To find the biaxial strain in the (0001) plane that gives MgZn5Te2S4 (P3m1) a volume per atom of 24.047 Å³ within 0.070 Å³, I ran a series of PBEsol calculations with VASP 6.6.1. Only a fixed set of settings could be run, namely 0, +1.5, +3 and +4.5 %.

The first run, at +3 %, gave 23.548 Å³.
The last result was too low, and because stretching a crystal usually gives it more volume, the following run used +4.5 %. It returned 24.027 Å³.
This is within the tolerance, so the search ended there after two runs.